To settle which biaxial strain in the (001) plane yields a mean nearest-neighbour distance of 2.6633 Å for WAsI (Pm), within 0.0010 Å, a series of vdW-DF-C09 calculations was run in SIESTA. Because runs can only be performed at -4.5, -3, -1.5 and 0 %, the question comes down to choosing among these settings.

The search begins at 0 %, where the result is 2.6673 Å. So far the result is too high. Physics offers a guide here: stretching a crystal usually moves its atoms apart. Following that hint, the next run uses -3 % and yields 2.6605 Å. On a linear estimate, the target lies at about -1.8 %. The nearest setting that can be used is -1.5 %, and it gives 2.6672 Å. No available setting delivers the target of 2.6633 Å within the tolerance. It lies between the results of the neighbouring settings -3 % and -1.5 %, of which -3 % is closer at 2.6605 Å. Drawing a straight line between those two results suggests the target would be met at around -2.4 %.